Here's the question. At what biaxial strain in the (001) plane does the mean nearest-neighbour distance of ErNbO4 (I-4m2) reach 2.0461 Å, within 0.0008 Å? We answer it with SevenNet-l3i5 calculations in SevenNet. The choices are -2, -1, 0, +1 and +2 %. Those are the only settings we can run.

Let's begin at +1 %. We get 2.0407 Å. The last value was too low. We know stretching a crystal usually moves its atoms apart. That tells us the side to search. +2 % is next, and it gives 2.0457 Å. 2.0457 Å at +2 %. That's close enough to 2.0461 Å, and we stop after two runs.